At what biaxial strain in the (100) plane does the volume per atom of Y2TaNbO8 (P-4m2) come to 14.318 Å³, within a tolerance of 0.020 Å³? Calculations with PBEsol in Quantum ESPRESSO are used to find out. For this question the available runs cover -1.5, -1, -0.5 and 0 % only.

The search begins at 0 %, where the result is 14.550 Å³.

So far the result is too high. It is known that stretching a crystal usually gives it more volume, so -0.5 % is the natural next step, and it gives 14.453 Å³.

A linear estimate from the last two results puts the target near -1.20 %, so the next run is at -1 %, the closest setting available, and gives 14.355 Å³.

Since the target has not yet been reached, the search continues in the same direction to -1.5 %, where the result is 14.258 Å³.

Between the neighbouring settings -1.5 % and -1 % the result passes the target of 14.318 Å³, but neither of them lands within the tolerance. The best available is -1 %, which gives 14.355 Å³, and a straight line drawn between the two results meets the target at about -1.19 %.